Selecting from crystals of two elements by mean nearest-neighbour distance

Which of 11 crystals of two elements reaches a mean nearest-neighbour distance of 1.623 Å, within 0.040 Å? Each candidate is calculated in turn with PET-MAD-S 1.6+D3(BJ) in UPET 0.3.1.

For all candidates, the mean atomic mass is known in advance:

```
candidate,structure,mean atomic mass (u)
InP,zinc blende,72.90
SnO,Pmn2_1,67.35
SiO2,P4_12_12,20.03
Ga2S3,R-3c,47.13
BaSe,rock salt,108.15
ZrO2,P2_1/c,41.07
CdI2,P-3m1,122.07
MgTe,rock salt,75.95
Bi8Te9,R-3m,165.90
ZrO2,C2/m,41.07
NbCl4,C2/m,46.94
```

Earlier results for crystals of two elements show that those with a higher mean atomic mass mostly have a larger mean nearest-neighbour distance. The choice of candidate follows this rule.

First, NbCl4 is calculated, giving 2.376 Å.

Since the result lies above the target, the next candidate should have a lower mean atomic mass. The choice is SiO2 (20.03 u), giving 1.613 Å.

This is the crystal in question, and no further candidates need be examined.